Which of 8 point defects in crystals that contain oxygen has a defect formation energy of 3.8 eV, within 0.3 eV? The defect formation energy is calculated with MACE-MPA-0 in MACE 0.3.16 for one candidate at a time.

Earlier calculations give the following values of outward shift of the neighbours for the candidates.

| candidate | crystal structure | defect | mean outward shift of neighbours (Å) |
|---|---|---|---|
| GaIn3O6 | R3 | In vacancy (site 1 of 3), cell of 39 atoms | 0.17 |
| SiGeO4 | Pc | Si-on-Ge antisite, cell of 24 atoms | -0.13 |
| Si3GeO8 | P1 | Ge-on-Si antisite (site 2 of 3), cell of 24 atoms | 0.10 |
| ZrHfO4 | C2/m | Hf vacancy, cell of 35 atoms | 0.20 |
| Sr2TiSnO6 | I4/m | O vacancy (6-fold site), cell of 29 atoms | -0.06 |
| Ba2ScTaO6 | P4/mmm | Sc-on-Ba antisite, cell of 30 atoms | -0.06 |
| CdH2O2 | – | O vacancy, sheet, cell of 34 atoms | -1.31 |
| ZrTiO4 | I-4m2 | Zr-on-Ti antisite, −1% biaxial strain in the (001) plane, cell of 30 atoms | 0.11 |

For point defects in crystals that contain oxygen, earlier results indicate that outward shifts of the neighbours and defect formation energies mostly rise together. Candidates are chosen accordingly.

1. First candidate: the In vacancy in GaIn3O6. Its defect formation energy is 7.1 eV.
2. A candidate with a smaller outward shift of the neighbours should bring the value down. The next one is the Si-on-Ge antisite in SiGeO4, whose outward shift of the neighbours is -0.13 Å, and it gives -3.5 eV.
3. From a straight line through the last two points, the target corresponds to an outward shift of the neighbours of about 0.08 Å. The Ge-on-Si antisite in Si3GeO8, at 0.10 Å, comes nearest among those left and yields 3.6 eV.

With a target of 3.8 eV, this crystal meets the criterion, and no further crystals are needed.